Volume per atom of Ge3Sn (P-6m2) as a function of biaxial strain in the (0001) plane

The aim is to find the biaxial strain in the (0001) plane at which Ge3Sn (P-6m2) has a volume per atom of 26.135 Å³, within 0.080 Å³. Method: PET-MAD-S 1.6+D3(BJ) in UPET 0.3.1. Runs are possible only at the following settings: -2, -1, 0, +1 and +2 %.

First run: 0 %, result 25.732 Å³.

So far the result is too low. Because stretching a crystal usually gives it more volume, the search moves to +2 %, which gives 26.508 Å³.

A linear estimate from the last two runs puts the target near +1.0 %. The closest setting, +1 %, gives 26.114 Å³.

This meets the target of 26.135 Å³ within the tolerance, and the search ends after three runs.